Calculations with PBE in SIESTA 5.4.2 determine which biaxial strain in the (001) plane brings the volume per atom of NbW2Mo (P2/m) to 16.873 Å³, within 0.030 Å³. The settings at which a run can be performed are -1, 0, +1 and +2 %, and no intermediate values are available.

The first run, at +1 %, gives 16.680 Å³.

So far the result is too low. It is known that stretching a crystal usually gives it more volume. The next setting is therefore +2 %, and it yields 16.869 Å³.

This meets the target of 16.873 Å³: at +2 % the value is 16.869 Å³. The search took two runs.